For Ti4Co7Ge6 (Im-3m), the strain along [111] under uniaxial stress is to be found at which the volume per atom comes to 13.00 Å³ ± 0.01 Å³. Each setting is calculated with PET-MAD-S 1.6 in UPET 0.3.1. Calculations are available only at the following settings: -1, 0, +1 and +2 %.

We begin at +1 %, which yields 12.92 Å³.

The value so far is too low. Since stretching a crystal usually gives it more volume, the next run moves to +2 %, which gives 13.00 Å³. The result lies close enough to the target of 13.00 Å³, and the search stops after two runs.